The aim is to find the strain along [1-100] under uniaxial stress at which YGaIn2O6 (R3) has a band gap of 1.926 eV, within 0.005 eV. The runs were made with PBE in VASP. Calculations can be run only at the settings -2, -1, 0, +1 and +2 %, so the answer has to be taken from among these values.

The first run, at 0 %, gives 2.007 eV. The value is above the target, and a single run does not show which way to go. A second run at +2 % gives 1.927 eV. This is within the tolerance of the target, so the search ends after two runs.